Screening crystals of two elements for a target density

To find which of 9 crystals of two elements had a density of 4.211 g/cm³ (tolerance 0.600 g/cm³), I calculated the density candidate by candidate using UPET 0.3.1 with PET-MAD-S 1.6. The mean atomic mass of each candidate was already known and is listed below.

| candidate | structure | mean atomic mass (u) |
|---|---|---|
| Ta2O5 | I4/mmm | 63 |
| YSi | Cmcm | 58 |
| Ru9Mo | P-6m2 | 101 |
| AuPt | WC type | 196 |
| BiSb | rock salt | 165 |
| LaTe | wurtzite | 133 |
| TaIr2 | P6_422 | 188 |
| SiGe | wurtzite | 50 |
| Cu5Mo | R-3c | 69 |

Earlier results for crystals of two elements showed that those with a higher mean atomic mass mostly had a higher density, so I used that to guide the choice.

My first pick was LaTe, with a result of 4.828 g/cm³. The result was above the target, so the next candidate needed a lower mean atomic mass. I chose Ru9Mo (101 u), which gave 12.168 g/cm³. The step to Ru9Mo led away from the target, against expectation, so the mean atomic mass did not tell the whole story. The search continued. Since the value was too high, I went for SiGe, with a lower mean atomic mass of 50 u. It came out at 3.906 g/cm³. With this crystal inside the tolerance, the search was complete after three runs.